For SnSiO4 (Cmmm), the band gap should reach 1.523 eV, within 0.040 eV. The task is to find the biaxial strain in the (010) plane at which this happens. Each run is an LDA (VWN) calculation in FLEUR MaX-R8.1. The atomic positions and cells were relaxed with PBEsol beforehand. We were limited to runs at -1.2, 0, +1.2 and +2.4 %.

The search begins at 0 %. Here the result is 2.104 eV. So far the value is too high. A single run cannot show the direction. The next run is at +1.2 %. It gives 1.808 eV. A straight line through the last two runs reaches the target at about +2.4 %. The nearest available setting is +2.4 %. It gives 1.519 eV. This value is close enough to 1.523 eV. No further runs are needed.